**A target maximum zone-centre phonon frequency without LO shift among crystals of the NiAs type**

Among 13 crystals of the NiAs type, find one with a maximum zone-centre phonon frequency without LO shift of 254.40 cm⁻¹ to within 6.00 cm⁻¹. Each candidate needs its own MACE-MPA-0 calculation in MACE. The table shows the bulk modulus for every candidate, taken from earlier calculations.

| candidate | bulk modulus (GPa) |
|---|---|
| FePd | 164.6 |
| PtBi | 101.2 |
| SmY | 40.6 |
| AuSn | 73.3 |
| PtSb | 120.3 |
| NiS | 134.7 |
| NiSb | 108.5 |
| PtPb | 81.0 |
| SmGd | 39.6 |
| PdSb | 100.5 |
| NiPd | 171.9 |
| WN | 513.7 |
| CoCu | 169.9 |

Earlier results for crystals of the NiAs type show a pattern. Those with a higher bulk modulus mostly have a higher maximum zone-centre phonon frequency without LO shift. This guides our choice.

We begin with PtBi. It gives 139.06 cm⁻¹. The value falls short. We choose CoCu next, since its bulk modulus, 169.9 GPa, is higher. It gives 247.66 cm⁻¹. Drawing a straight line through the last two results suggests a bulk modulus of about 174.2 GPa. Next is NiPd, which comes nearest with 171.9 GPa. It returns 251.23 cm⁻¹. The search ends here. This crystal is the one.